The task: find among 10 crystals that contain indium one whose density is 6.273 g/cm³, within 0.100 g/cm³. I worked through the candidates one at a time with revPBE+D3(BJ) in VASP.

The table gives the mean atomic mass of each candidate, which I knew beforehand:

| candidate | structure | mean atomic mass (u) |
|---|---|---|
| InTe | rock salt | 121.21 |
| In3Sb2As | Imm2 | 110.48 |
| In2AuSb3 | P-3m1 | 131.98 |
| GaInAs2 | P-4m2 | 83.60 |
| GaInP2 | P-4m2 | 61.62 |
| AlInAsP | Pmm2 | 61.92 |
| NaIn2 | cubic Laves | 84.21 |
| In2BSb3 | P-3m1 | 100.95 |
| Al2Ga3InP6 | P3m1 | 46.98 |
| Al3Ga2InAs3P3 | Cm | 54.41 |

Among crystals that contain indium, earlier results suggest that a higher mean atomic mass mostly goes with a higher density. That gave me a way to choose.

1. I started with GaInP2, which gives 4.556 g/cm³.
2. Since the value is too low, I chose In2BSb3, with a mean atomic mass of 100.95 u, which is higher. The result is 7.298 g/cm³.
3. Drawing a straight line through the last two results, I expect the target near a mean atomic mass of 86.25 u. The closest candidate left is NaIn2, at 84.21 u, which gives 5.195 g/cm³.

The window I ended up with runs from 84.21 u to 100.95 u. That is where the mean atomic mass of the crystal I wanted ought to fall, given the rule I followed and the numbers from three runs. But none of the candidates I had yet to try has a mean atomic mass inside it. The closest was In2BSb3, at 7.298 g/cm³.